## Dependence of the density of HfNb2Mo3N6 (P3m1) on the strain along [1-100] under uniaxial stress

At which strain along [1-100] under uniaxial stress does the density of HfNb2Mo3N6 (P3m1) come to 9.702 g/cm³, within 0.010 g/cm³? I answered this with calculations using PBEsol in VASP 6.6.1. Only -3, -1.5, 0, +1.5 and +3 % can be used as settings.

The first run, at 0 %, gives 9.848 g/cm³. At this point the result was too high. It is known that stretching a crystal usually lowers its density, so the next run used +3 % and gave 9.707 g/cm³. This falls within the tolerance, which ends the search after two runs.